This section searches 14 crystals of four elements for a crystal with a maximum zone-centre phonon frequency without LO shift of 673 cm⁻¹, to within 30 cm⁻¹. Each candidate in turn is calculated in UPET with PET-OMat-S.

For every candidate the mean nearest-neighbour distance is already known from earlier calculations. The table below collects these values.

| candidate | structure | mean nearest-neighbour distance (Å) |
|---|---|---|
| LaYAl4Rh6 | P6/mmm | 2.617 |
| CdHgTeS | P2 | 2.639 |
| Ca2Ti2MnO8 | C2/m | 1.986 |
| Ni2Cu3Ag4Sn3 | P3m1 | 2.677 |
| Cs2Mg2BiSb | P4mm | 3.289 |
| GaInAsP | P3m1 | 2.465 |
| Al3CuAs2Se2 | P-4m2 | 2.452 |
| TiNbVN3 | P3m1 | 2.134 |
| ZrNb2Mo2N5 | Imm2 | 2.160 |
| MgNbOs2C4 | P4mm | 1.755 |
| Ta2MnSnO8 | C2/m | 1.894 |
| Ba3Sr3Pb2S2 | P-4m2 | 3.166 |
| Cr2WMoN4 | P3m1 | 2.084 |
| Ga8SbAs2P5 | R3m | 2.413 |

Previous results for crystals of four elements indicate that a larger mean nearest-neighbour distance mostly comes with a lower maximum zone-centre phonon frequency without LO shift. Candidates are chosen with this in mind.

Calculated first, Ni2Cu3Ag4Sn3 has a maximum zone-centre phonon frequency without LO shift of 173 cm⁻¹. The result lies below the target. The next candidate therefore has a smaller mean nearest-neighbour distance, namely Ca2Ti2MnO8 at 1.986 Å, and gives 659 cm⁻¹. Since this falls within the tolerance, the search is complete and this crystal is the answer.